Tuning the mean nearest-neighbour distance of Bi7Sb (R3m) by strain along [0001] under uniaxial stress

The question is at which strain along [0001] under uniaxial stress the mean nearest-neighbour distance of Bi7Sb (R3m) reaches 3.0338 Å, within 0.0004 Å. Calculations with r2SCAN in VASP answer it. Runs are available only at -2, -1, 0, +1 and +2 %.

Run one is at 0 % and gives 3.0350 Å.

This lies above the target. A single run cannot show the trend, so the next run is at −1 %. The result is 3.0372 Å.

The last two runs, joined by a straight line, point to about +0.5 %. The next run is at +1 %, the nearest setting. It gives 3.0330 Å.

No setting meets the target of 3.0338 Å. The two neighbouring settings 0 % and +1 % give results on either side of it. Both miss the tolerance. The best available setting is +1 %, which gives 3.0330 Å. Linear interpolation puts the target near +0.6 %.